Finding a target formation energy among crystals that contain sodium

The goal is to find, among 10 crystals that contain sodium, one with a formation energy of −1.4010 eV/atom ± 0.0800 eV/atom. Each candidate is calculated with r2SCAN in the unnamed plane-wave code. For each candidate, the mean nearest-neighbour distance is already known from previous calculations:

```
candidate      structure  mean nearest-neighbour distance (Å)
NaLiGa2Se4        C222_1                                2.465
Na2PdI2Br4        I4/mmm                                2.818
Na2PbO2       P2_12_12_1                                2.213
NaNb2O5             Cmmm                                2.076
K2Na2H4Se3S           Cm                                1.912
Na2La2Ti3O10      I4/mmm                                2.003
NaTe2O6            Fd-3m                                2.101
NaLiSb2Se4          Pmm2                                2.764
NaLuRhSb           P-43m                                2.851
Na2HfZnO4           C2/m                                2.171
```

The choice of candidate follows a trend seen in earlier results for crystals that contain sodium: a larger mean nearest-neighbour distance mostly comes with a higher formation energy. First, NaNb2O5 is calculated, giving a formation energy of −2.7091 eV/atom. The result is below the target. We move to a larger mean nearest-neighbour distance and try NaLiGa2Se4 (2.465 Å), which gives −0.9885 eV/atom. That is too high, so a crystal with a smaller mean nearest-neighbour distance comes next: Na2PbO2, with a mean nearest-neighbour distance of 2.213 Å. It gives −1.4081 eV/atom. The search ends with Na2PbO2, at −1.4081 eV/atom against a target of −1.4010 eV/atom, after three runs.